Identifying a crystal with a set Fermi velocity among crystals of space group I4/mmm

We seek, among 9 crystals of space group I4/mmm, a crystal whose Fermi velocity equals 5.0 ×10⁵ m/s to within 0.3 ×10⁵ m/s. Each candidate is computed in turn with LDA in Quantum ESPRESSO. The structures used here come from relaxations with r2SCAN.

Known values of mean atomic mass for all candidates are given in the following table.

```json
[
  {"candidate": "In", "mean atomic mass (u)": 114.82},
  {"candidate": "Cr2Ga", "mean atomic mass (u)": 57.91},
  {"candidate": "In2Pd", "mean atomic mass (u)": 112.02},
  {"candidate": "VNi3", "mean atomic mass (u)": 56.76},
  {"candidate": "Cr2Al", "mean atomic mass (u)": 43.66},
  {"candidate": "CoGe2", "mean atomic mass (u)": 68.06},
  {"candidate": "Nb2W", "mean atomic mass (u)": 123.22},
  {"candidate": "TaNi3", "mean atomic mass (u)": 89.26},
  {"candidate": "NbNi3", "mean atomic mass (u)": 67.25}
]
```

Within crystals of space group I4/mmm, previous results link a higher mean atomic mass mostly to a higher Fermi velocity. The next candidate is chosen with this in mind.

1. Starting with In2Pd yields 11.2 ×10⁵ m/s.
2. Next is CoGe2, whose mean atomic mass of 68.06 u is lower. Its result is 5.0 ×10⁵ m/s.

With this, the crystal sought is found after two runs.